### Selecting a crystal from crystals of 5 elements by its effective electron mass

In this protocol the effective electron mass of 10 crystals of 5 elements is calculated one crystal after the other with r2SCAN in VASP until one of them reaches 0.425 mₑ within 0.040 mₑ. The table below gives, for each candidate, the band gap obtained in earlier calculations.

| candidate | band gap (eV) |
|---|---|
| ScAlGaInAs4 (Pm) | 0.98 |
| SnP2H5CI3 (Amm2) | 1.26 |
| PbP2H5CI3 (Amm2) | 1.09 |
| Be2SiGeAs2P2 (P1) | 0.94 |
| HfSiGeSnO8 (Cmm2) | 2.88 |
| BaSrHfSnO6 (P2/m) | 4.23 |
| BaSr2Ti2SnO9 (P3m1) | 2.93 |
| Al2Cu2TeSeS2 (P1) | 1.67 |
| Sr2CaMgC4O12 (Pm) | 5.17 |
| SrCaGaSbO6 (I-4) | 2.56 |

Among crystals of 5 elements, a larger band gap has in earlier results mostly gone together with a larger effective electron mass. The search uses this to decide which candidate to try.

The calculation for Al2Cu2TeSeS2, the first candidate, yields 0.227 mₑ. Because the last result is too low, we move to SrCaGaSbO6, whose band gap of 2.56 eV is larger. The calculation yields 0.331 mₑ. By a straight line through the last two results, the target lies near a band gap of 3.36 eV. BaSr2Ti2SnO9 comes closest among the rest (2.93 eV) and gives 1.306 mₑ. From the last two results on a straight line, the target lies at about 2.60 eV in band gap. The run on HfSiGeSnO8 (2.88 eV) gives 0.362 mₑ. With the target set at 0.425 mₑ, the computed values and the rule behind the search indicate that the crystal sought should have a band gap somewhere between 2.88 eV and 2.93 eV. None of the untried candidates lies in that range, so the search ends after four runs. The result that came nearest was 0.362 mₑ, obtained for HfSiGeSnO8.